Which biaxial strain in the (0001) plane gives Sc3InO6 (R3) a minimum direct gap of 3.601 eV within 0.030 eV? Runs with PBEsol in SIESTA answer this. The available settings are limited to -2, -1, 0, +1 and +2 %.

At 0 %: 3.760 eV. Too high, direction unknown from one run. Second run at +1 % gives 3.596 eV. The search is complete after two runs, as this result lies within tolerance.